Target: a mean nearest-neighbour distance of 2.8137 Å for ScAuSn (half-Heusler), within 0.0008 Å. Setting varied: pressure. Method: PET-OMat-S in UPET. Only the settings 0, 0.5, 1 and 1.5 GPa can be used here, so any value in between has to be judged from these runs.

The first run, at 0 GPa, gives 2.8192 Å. At this point the result is too high. It is known that pressure usually brings the atoms closer together. Following that, the next run uses 1 GPa, and the value there is 2.8088 Å. A linear estimate from the last two runs puts the target near 0.53 GPa. We run at 0.5 GPa, the closest available setting, and get 2.8140 Å. This falls inside the tolerance, so no further runs are needed. In total the search took three runs.

The table below lists all runs described above, in the order in which they were made.

| pressure (GPa) | mean nearest-neighbour distance (Å) |
|---|---|
| 0 | 2.8192 |
| 1 | 2.8088 |
| 0.5 | 2.8140 |